**Finding the share of Si replaced by C at which Si (diamond) reaches a target bulk modulus**

The aim is to find the share of Si replaced by C at which the bulk modulus of Si (diamond) equals 343.6 GPa to within 20.0 GPa. I use PET-OMAD-S calculations carried out with UPET. Calculations were feasible at 0, 62.5, 87.5 and 100 % and at no other setting.

The initial run at 62.5 % gives a value of 232.4 GPa.

Since the result is too low and one run does not indicate the direction, I add a run at 100 %, which gives 424.0 GPa.

Drawing a straight line through the two most recent results, I place the target at about 84 %. The calculation at 87.5 %, the closest setting available, yields 336.0 GPa.

The result agrees with 343.6 GPa within the tolerance, which concluded the search. In total I made three runs.